The question for Cd5Te2SeS2 (R3m) is at which strain along [0001] under uniaxial stress its minimum direct gap reaches 0.494 eV, within 0.005 eV. We answer it with r2SCAN+D3(BJ) calculations in VASP. Before these calculations, the structures were relaxed with a different method, r2SCAN. Runs exist for -2.25, -1.5, -0.75 and 0 % and for no other settings, so the question has to be answered on this grid.

Our first run is at −0.75 %. It gives 0.467 eV.

That is too low, and a single run does not show which way to move, so a second run follows at −2.25 %. It gives 0.526 eV.

From a straight line through the two latest points, the target should lie near −1.44 %. The closest setting available, −1.5 %, yields 0.497 eV.

The result therefore meets the target of 0.494 eV within the tolerance, and we end the search.

The table below lists every run described above, in the order in which it was made.

```
strain (%)  minimum direct gap (eV)
−0.75                         0.467
−2.25                         0.526
−1.5                          0.497
```